## Choosing the thickness of a film with (010) faces at which MgZn2O3 (Imm2) attains a required band gap

For MgZn2O3 (Imm2), which thickness of a film with (010) faces gives a band gap of 1.83 eV, within 0.02 eV? We answer this with calculations in VASP 6.6.1, using PBE. A run may be requested at 4.9, 9.8, 14.7 and 19.6 Å, but not at any other setting.

At 19.6 Å, the starting point, the result is 1.49 eV.

With the first run already at an end of the range and its value too low, there was just one direction left to go. Moving that way to 14.7 Å gave 1.57 eV.

Moving in the same direction, since the last step did not go far enough, we try 4.9 Å and obtain 1.84 eV.

Since this is close enough to 1.83 eV, the search ends at this point.